We look for the share of Ge replaced by C at which the lattice parameter c of Si4Ge (Cm) reaches 9.3633 Å within 0.0400 Å, and answer this with SevenNet-l3i5 calculations in SevenNet. The available settings are 0, 25, 50, 75 and 100 %, and no others.

The first run, at 75 %, gives 8.9754 Å. To find the direction from a value that is too low, we add a run at 100 %, which yields 8.8246 Å. A straight line through the two latest results crosses the target near 11 %. We therefore calculate at 0 %, the nearest setting, and get 9.5647 Å. The last two runs, joined by a straight line, point to about 27 %. At 25 %, the nearest available setting, the result is 9.3813 Å. With this value inside the tolerance, no further run is needed.